Problem: find the biaxial strain in the (11-20) plane at which the volume per atom of Zn2TeS (P3m1) reaches 22.34 Å³ within 0.03 Å³. The volume per atom is calculated with LDA in CP2K 2026.2. Only the settings -2.25, -1.5, -0.75 and 0 % can be computed.

The search begins at −0.75 %, where the value obtained is 22.69 Å³.

It is known that stretching a crystal usually gives it more volume. With the present value too high, the next run uses −1.5 % and gives 22.50 Å³.

A straight line through the two most recent runs puts the target at roughly −2.13 %. The next run uses −2.25 %, the closest possible setting, and yields 22.32 Å³.

The tolerance is met, and no further runs are needed. The search took three runs.